## A search among crystals of space group R3m for a chosen minimum direct gap

Among 8 crystals of space group R3m, I wanted to find one with a minimum direct gap of 5.799 eV, allowing 0.080 eV. Rather than calculating all of them, I computed the minimum direct gap with GLLB-SC in GPAW for one candidate after another. The atomic positions and cell shapes are those obtained by an earlier relaxation with r2SCAN. I list here the mean atomic mass of the candidates, a quantity already available for all of them.

| candidate | mean atomic mass (u) |
|---|---|
| Zn2TeS | 72.60 |
| InAlSb2 | 96.33 |
| ZnHgSeS | 94.25 |
| KBrO3 | 33.40 |
| MgHgTe2 | 120.02 |
| NbCu3Se3S | 69.06 |
| MgHgS2 | 72.25 |
| MgHgSe2 | 95.71 |

My choice is guided by earlier results for crystals of space group R3m, in which those with a higher mean atomic mass mostly show a smaller minimum direct gap.

I began with MgHgTe2, for which the minimum direct gap comes out as 0.766 eV. The result is below the target. Moving to a lower mean atomic mass, I took NbCu3Se3S, at 69.06 u, which gives 2.851 eV. Too low. The next choice is therefore KBrO3, with a lower mean atomic mass of 33.40 u. Its result is 5.772 eV. This is the crystal I was looking for, so the search ends here, after three runs.